# Finding the pressure at which NbBiC2 (P6_3mc) reaches the wanted density

For NbBiC2 (P6_3mc), the aim is to find the pressure at which the density becomes 7.85 g/cm³, within 0.01 g/cm³. This was done with PET-OMAD-S+D3(BJ), using UPET. Keep in mind that we can run it at 0, 0.5, 1 and 2 GPa, and at no other setting.

The first setting tried was 0 GPa, and it gave 7.81 g/cm³. Up to now the value is too low. It is known that pressure raises the density. Following that, the search moves on to 0.5 GPa, where the result is 7.85 g/cm³. That meets the target within the tolerance, so there was no need to go further. In all, the search used two runs.